Target for YB2 (P6/mmm): a volume per atom of 11.93 Å³, within 0.03 Å³. I change the biaxial strain in the (10-10) plane and calculate each setting with PET-MAD-S 1.6 in UPET. The settings open to me are -1.5, -0.75, 0, +0.75 and +1.5 %, and nothing else.

First setting tried: 0 %. Result: 12.24 Å³. Result is too high. From physics, stretching a crystal usually gives it more volume. Next I ran −0.75 %, and it gave 12.09 Å³.

Drawing a straight line through the last two points puts the target near −1.55 %. At −1.5 %, the nearest available, the result is 11.93 Å³. This is within tolerance, so the search ends after three runs.

The table below collects the runs from this entry in the order I ran them.

| strain (%) | volume per atom (Å³) |
|---|---|
| 0 | 12.24 |
| −0.75 | 12.09 |
| −1.5 | 11.93 |